Task: find the pressure at which the lattice parameter c of GdYN2 (P-6m2) reaches 4.81 Å, within 0.01 Å. Calculations use PBEsol in VASP. The calculations cover 0, 5, 10 and 15 GPa. No other settings are available.

Start at 0 GPa. Result: 4.91 Å.

It is known that pressure usually shortens the lattice parameters. The value is too high, so 5 GPa is the next setting. It gives 4.86 Å.

The last two points, joined by a straight line, hit the target near 10.0 GPa. Next run: 10 GPa. Result: 4.81 Å.

This is within the tolerance. The search ends after three runs.